**Looking for a crystal with a chosen band gap among crystals that contain sodium**

My aim was to find a crystal among 12 crystals that contain sodium with a band gap of 2.0 eV, allowing a deviation of 0.2 eV. Each candidate was calculated separately with G0W0@PBE in VASP. For the geometry of each crystal I used structures relaxed earlier with r2SCAN. For every candidate the mean atomic mass was known beforehand, as shown in the table.

| candidate | structure | mean atomic mass (u) |
|---|---|---|
| NaSrHfNbO6 | F-43m | 47.8 |
| NaNbO3 | Amm2 | 32.8 |
| NaCNO | R3m | 16.3 |
| Na2BiSbO6 | R3 | 47.3 |
| NaSeCN | R3m | 32.0 |
| NaNbO3 | cubic perovskite | 32.8 |
| KNa2CuO2 | I4mm | 30.1 |
| NaCSN | R3m | 20.3 |
| NaS | P-62m | 27.5 |
| Na2TaNbO6 | Pmm2 | 41.6 |
| NaLiCl2 | P4/mmm | 25.2 |
| NaMgAs | P4/nmm | 40.7 |

Since earlier results for crystals that contain sodium show that a higher mean atomic mass mostly means a smaller band gap, I used the mean atomic mass to decide where to look next. The first candidate I calculated was NaNbO3 (cubic perovskite), and its band gap came out as 2.6 eV. The value was too high. I therefore picked NaMgAs, with a higher mean atomic mass of 40.7 u, and got 1.9 eV. This crystal is the one I was looking for, so the search ended there.